Search over biaxial strain in the (001) plane for a target band gap of MgO (rock salt)

At which biaxial strain in the (001) plane does the band gap of MgO (rock salt) reach 4.758 eV, within 0.008 eV? Calculations with PBEsol in VASP 6.6.1 are used to find it. Runs are possible at -1.5, -1, -0.5 and 0 % only.

The first run, at −0.5 %, gives 4.706 eV.

The value is too low, and a single point gives no direction. A second run at −1 % gives 4.761 eV. This matches the target within tolerance. Two runs in total.